Among 12 sheets that contain tellurium, a crystal with an electron affinity within 0.040 eV of 3.926 eV is sought. Each candidate is calculated in turn with r2SCAN+D3(BJ), using the unnamed plane-wave code. For each candidate, the band gap from earlier calculations is given in the table.

| candidate | form | band gap (eV) |
|---|---|---|
| Al2GaTe3 | 2 layers | 1.89 |
| SiSbTe3 | 4 layers | 0.83 |
| Bi5SbTe9 | single layer | 1.13 |
| Bi2Sb4Te9 | single layer | 0.99 |
| ThTe2I2 | 3 layers | 1.25 |
| Mo5Te2Se8 | 2 layers | 1.25 |
| SiBiTe3 | single layer | 1.74 |
| Sb2Te3 | single layer | 0.95 |
| AlGaTe2 | 2 layers | 1.71 |
| ZrHf2Te2S4 | 2 layers | 0.72 |
| In2Bi2Sb2Te9 | single layer | 0.51 |
| As2Te3 | single layer | 0.67 |

For sheets that contain tellurium, earlier results indicate that the electron affinity is mostly smaller where the band gap is larger. The choice of candidates follows this.

For the first candidate, As2Te3, the electron affinity comes out as 4.137 eV. This lies above the target. With its larger band gap of 0.83 eV, SiSbTe3 is calculated next and gives 3.951 eV. This result lies within the tolerance, so this crystal is the one looked for.